The question for TaWMoN3 (R3) is at which biaxial strain in the (0001) plane its mean nearest-neighbour distance reaches 2.2053 Å, within 0.0009 Å. We are answering it with PBE calculations in VASP. The available settings are -1.5, -0.75, 0, +0.75 and +1.5 %, and nothing in between can be run.

First up is the run at 0 %, which gives 2.2010 Å. So far the result is too low. Since stretching a crystal usually moves its atoms apart, we moved to +0.75 % next, and that gave 2.2057 Å. This meets the target of 2.2053 Å within the tolerance, and the search is finished. An interpolation between the runs puts the setting for exactly 2.2053 Å at about +0.686 %.